Selection by surface energy within a set of films with (11-20) faces

The aim was to find, among 11 films with (11-20) faces, a crystal whose surface energy equals 0.4 J/m² to within 0.1 J/m². Each candidate was calculated in turn using PET-OMAD-S in UPET 0.3.1. The mean nearest-neighbour distance of each candidate, as obtained in earlier calculations, appears in the table below.

| candidate | crystal structure | film | mean nearest-neighbour distance (Å) |
|---|---|---|---|
| NbN(11-20) | NiAs type | 5.9 Å | 2.07 |
| SiGe6C(11-20) | P3m1 | 9.5 Å | 2.24 |
| TaP(11-20) | WC type | 11.5 Å | 2.49 |
| ZnSnN2(11-20) | P-6m2 | 7.4 Å | 2.05 |
| ZnCdTeSe(11-20) | R3m | 8.6 Å | 2.50 |
| MgZnSe2(11-20) | P3m1 | 6.1 Å | 2.43 |
| NbSiGeC(11-20) | P3m1 | 5.5 Å | 2.06 |
| AlGaInN3(11-20) | P3m1 | 4.9 Å | 1.89 |
| CoPdO2(11-20) | R-3m | 5.6 Å | 1.86 |
| Cd5Te4S(11-20) | R3m | 4.5 Å | 2.66 |
| PdBi(11-20) | NiAs type | 13.0 Å | 2.77 |

Earlier data for films with (11-20) faces suggest that the mean nearest-neighbour distance and the surface energy vary in opposite directions: where the mean nearest-neighbour distance is larger, the surface energy is mostly lower. The choice of candidates followed this pattern.

The first candidate, AlGaInN3(11-20), gave a surface energy of 1.7 J/m². The result lies above the target. The next candidate, MgZnSe2(11-20), has a larger mean nearest-neighbour distance (2.43 Å) and gave 0.4 J/m². As the value lies within the tolerance, this is the crystal sought, found after two runs.